This entry tracks a search for the pressure that brings the lattice parameter c of BaV2PbSe6 (P-6m2) to 5.71 Å, within 0.01 Å, using PET-OMat-S calculations in UPET 0.3.1. Bear in mind that we can only look at 0, 2, 4 and 6 GPa, since those are the settings for which runs can be done here.

At 2 GPa, the starting point, the result is 5.79 Å. The value so far is too high. Since pressure usually shortens the lattice parameters, the next setting to try is 6 GPa, which gives 5.64 Å. A straight-line estimate through the last two runs lands at about 4.1 GPa. Since 4 GPa is the nearest available setting, that was run next, giving 5.71 Å. That meets the target within the tolerance, which ends the search after three runs.